At which biaxial strain in the (001) plane does the minimum direct gap of Zn2SnO4 (Pbam) come to 1.097 eV, within 0.004 eV? Calculations with PBE in VASP 6.6.1 are used to answer this. The available settings are limited to -0.5, 0, +0.5 and +1 %.

The initial run is at −0.5 %. It gives 1.155 eV. The first run used the setting at one end of the range. Its value was too high. Only settings on one side are left, so +0.5 % is next. It gives 1.097 eV. This meets the target within the tolerance. The search ends after two runs.